This search covers 12 crystals that contain bromine. The goal is a volume per atom of 37.20 Å³ within 0.80 Å³, and candidates are calculated one after another using PBEsol in VASP 6.6.1. The table below gives the known mean atomic mass of each candidate.

```
candidate     structure  mean atomic mass (u)
CsRbSnI2Br4       I-4m2                   101
BaSbBr             Fdd2                   113
Cs2HfTiBr6        P-3m1                    97
K3BaSe2Br        P4/mmm                    70
Na3BrO            Pm-3m                    33
Cs3NaIBrCl2      P4/mmm                    87
CaFeBrO2           C2/m                    42
Cs3Mg3Br5Cl4        P-1                    68
Li3AgBr4           R-3m                    56
KBr2Cl           P4/mmm                    59
Y2PBr3           P4/mmm                    75
Cs2Pb2BrCl5        Cmmm                    94
```

We rely on a trend seen earlier for crystals that contain bromine: where the mean atomic mass is higher, the volume per atom is mostly larger as well. This helps decide which candidate comes next.

We start with CaFeBrO2. It gives 16.60 Å³. That is below the target, so the next candidate should have a higher mean atomic mass: Cs2HfTiBr6, whose mean atomic mass is 97 u. It gives 30.61 Å³. Since the value is too low, the next choice is BaSbBr, whose mean atomic mass of 113 u is higher. It yields 37.68 Å³. That meets the requirement, and this crystal is the one the search was after. The search took three runs.